# Dependence of the minimum direct gap of SiGe3O8 (C2/m) on strain along [001] under uniaxial stress

At which strain along [001] under uniaxial stress does the minimum direct gap of SiGe3O8 (C2/m) come to 4.292 eV, within 0.006 eV? We answer this with HSE06@PBE calculations in GPAW. The crystal structures had been relaxed with r2SCAN before these calculations. Calculations are available only at -2.4, -1.6, -0.8 and 0 %.

At -0.8 %, the first calculation yields 4.316 eV.

Since the result exceeds the target and the direction of change is not yet known, a second run follows at -2.4 %, yielding 4.402 eV.

Drawing a straight line through the last two results gives about -0.35 % for the target. At 0 %, the nearest setting available, the result is 4.288 eV.

This result lies within the tolerance, which ends the search after three runs.

In order of execution, the runs are as follows.

```
strain (%)  minimum direct gap (eV)
-0.8                          4.316
-2.4                          4.402
0                             4.288
```